Search over strain along [010] under uniaxial stress for a target uniaxial stress of AlGaIn8As10 (Cm)

For AlGaIn8As10 (Cm), I searched for the strain along [010] under uniaxial stress that brings the uniaxial stress to −1.467 GPa ± 0.100 GPa. All runs used PBEsol in VASP 6.6.1. The available settings are limited to -2, -1, +1 and +2 %, and I have no runs at any other value.

I began with a run at −1 %, which gave −0.660 GPa. The value so far is too high. Since more stretching needs more tensile stress, I moved to −2 %, which gave −1.468 GPa. The result lies within the tolerance of the target, so no further runs are needed.